Finding a crystal among crystals that contain indium that has the wanted Fermi velocity

We looked for a crystal with a Fermi velocity of 12.034 ×10⁵ m/s, give or take 0.200 ×10⁵ m/s, among 16 crystals that contain indium. Candidates were calculated one by one with rSCAN in GPAW 26.7.0. The table below gives the known mean atomic mass of each candidate.

| candidate | structure | mean atomic mass (u) |
|---|---|---|
| InPd | CsCl type | 110.6 |
| HfInCu2 | Heusler | 105.1 |
| In2Rh | antifluorite | 110.8 |
| LuIn3 | Cu3Au type | 129.9 |
| InP | rock salt | 72.9 |
| InTe | rock salt | 121.2 |
| LiIn2Rh | Heusler | 84.9 |
| In2Au | antifluorite | 142.2 |
| ScInCu2 | Heusler | 71.7 |
| In2Pt | antifluorite | 141.6 |
| In2Pd | antifluorite | 112.0 |
| In2Ag | antifluorite | 112.5 |
| InSn | P3m1 | 116.8 |
| TiIn | P4/mmm | 81.3 |
| InC | rock salt | 63.4 |
| InAs | rock salt | 94.9 |

Since earlier results for crystals that contain indium show a higher mean atomic mass mostly going with a higher Fermi velocity, the search follows that pattern when choosing candidates.

The first candidate is LiIn2Rh, with a Fermi velocity of 9.524 ×10⁵ m/s. That is too low, so next comes a crystal with a higher mean atomic mass: InPd, at 110.6 u. It gives 11.005 ×10⁵ m/s. The last two results, joined by a straight line, point to a mean atomic mass near 128.5 u. Of the remaining crystals, LuIn3 fits best (129.9 u). Its result is 8.365 ×10⁵ m/s. With LuIn3, the result moved away from the target instead of toward it. The mean atomic mass isn't all that counts, so we go on with the search. Since that is too low, we pick In2Au, whose mean atomic mass is higher at 142.2 u. Its result is 11.965 ×10⁵ m/s. So this is the crystal we were looking for.